Which biaxial strain in the (001) plane brings the density of AuPdSn8 (C222) to 8.633 g/cm³? We accept results within 0.010 g/cm³. Each run is done with VASP 6.6.1 at the r2SCAN level. Only the settings -2.25, -1.5, -0.75 and 0 % are available for runs.

We start at 0 %. The result is 8.384 g/cm³. The search stands at a value that is too low. It is known that stretching a crystal usually lowers its density. Following that, the next setting is −0.75 %. It gives 8.463 g/cm³. A straight line through the last two points hits the target near −2.36 %. Running at −2.25 %, the closest setting, gives 8.636 g/cm³. That is close enough to 8.633 g/cm³. We stop after three runs.